Candidates: 8 crystals that contain calcium. Wanted: an elastic constant C11 of 60.2 GPa, tolerance 4.0 GPa. The elastic constant C11 is computed candidate by candidate with MACE-MPA-0 in MACE. For each candidate, the mean nearest-neighbour distance is already known from earlier calculations. The values are:

\begin{tabular}{lr}
\hline
candidate & mean nearest-neighbour distance (Å) \\
\hline
CaHfO2 (R3m) & 2.12 \\
CaBe6CdS8 (P-42m) & 2.22 \\
BaCaHf2O6 (P4/mmm) & 2.25 \\
Ba3CaAs2O (P4/mmm) & 2.77 \\
CaGa5 (F-43m) & 2.94 \\
CaLi4N2 (I4\_1/amd) & 2.02 \\
CaSnO2 (R3m) & 2.20 \\
CaMg4Mn (P-6m2) & 3.00 \\
\hline
\end{tabular}

Earlier results for crystals that contain calcium show a trend. Those with a larger mean nearest-neighbour distance mostly have a lower elastic constant C11. This guides the choice of the next candidate.

Candidate 1 is CaLi4N2. The calculated elastic constant C11 is 132.4 GPa.

That is too high. Next comes a crystal with a larger mean nearest-neighbour distance: BaCaHf2O6, at 2.25 Å. It gives 319.4 GPa.

BaCaHf2O6 went the wrong way. So the mean nearest-neighbour distance alone does not decide the result. The search continues. Since the value is above the target, CaMg4Mn follows, with its larger mean nearest-neighbour distance of 3.00 Å. It gives 52.6 GPa.

A straight line through the last two results puts the target at a mean nearest-neighbour distance of about 2.98 Å. CaGa5 comes nearest among those left, at 2.94 Å. It gives 57.8 GPa.

The target was 60.2 GPa. This crystal meets it. No further candidates are needed.